To find the biaxial strain in the (001) plane for which the mean nearest-neighbour distance of In4TeSe2S (Fmm2) equals 2.788 Å within 0.002 Å, we run a series of r2SCAN calculations in VASP 6.6.1. We can run calculations at -3, -2, -1 and 0 %, and at no other settings.

We start at 0 %, which gives 2.799 Å. It is well established that stretching a crystal usually moves its atoms apart. With the current value too high, the sensible next choice is -1 %, and it yields 2.788 Å. The result falls within the tolerance, which completes the search in two runs.